# Screening of crystals of space group Pm by formation energy

The question addressed was which of 12 crystals of space group Pm would have a formation energy of -0.27 eV/atom with a tolerance of 0.03 eV/atom. Calculations with PBEsol in GPAW were performed on one candidate at a time. The table below gives the known mean atomic mass of each candidate.

\begin{tabular}{lr}
\hline
candidate & mean atomic mass (u) \\
\hline
ZrHf2TiO8 & 52.0 \\
TiPd2PtSi4 & 71.0 \\
Al4Ga5InSb10 & 89.4 \\
MgGeTe3 & 95.9 \\
Sn2TeSeS2 & 84.7 \\
HfTi7Si8 & 46.1 \\
ZrTi2TaSi4 & 60.0 \\
ZrPt3Si4 & 98.6 \\
Mo2Sn2N5F5 & 42.5 \\
InAg9AuSn & 116.8 \\
ZrSi2GeSn2N8 & 40.7 \\
Zr3NiSi4 & 55.6 \\
\hline
\end{tabular}

In earlier results for crystals of space group Pm, crystals whose mean atomic mass was higher mostly also had a higher formation energy. Candidates were chosen with this in mind. The first candidate was HfTi7Si8, whose formation energy came out as -0.84 eV/atom. The value lay below the target, so the search moved to a higher mean atomic mass. For ZrTi2TaSi4, with 60.0 u, the calculation gave -0.79 eV/atom. Being too low, the result led to the choice of TiPd2PtSi4, a crystal with a higher mean atomic mass of 71.0 u, which yielded -0.58 eV/atom. A linear estimate based on the last two results gave a mean atomic mass of about 87.2 u. The candidate Al4Ga5InSb10, with 89.4 u, was closest and resulted in -0.11 eV/atom. A straight line through the last two results put the target at a mean atomic mass of about 83.1 u. Of the candidates left, Sn2TeSeS2 came nearest, at 84.7 u, and it gave -0.29 eV/atom. The value agreed with the target of -0.27 eV/atom, so this crystal was taken as the one sought.